Mean nearest-neighbour distance of Al4As3P (Pmm2) as a function of biaxial strain in the (001) plane

We want the biaxial strain in the (001) plane at which Al4As3P (Pmm2) has a mean nearest-neighbour distance of 2.4064 Å, to within 0.0010 Å. The runs below use PBEsol in GPAW. For this question, the choice is limited to -2.4, -1.6, -0.8 and 0 %, since those are the only settings at which runs are possible.

Starting at 0 %, we obtain 2.4190 Å.

At this point the result is too high. It is known that stretching a crystal usually moves its atoms apart. Following that, the next run uses −1.6 %, and the value there is 2.4064 Å. This falls inside the tolerance, so no further runs are needed. In total the search took two runs.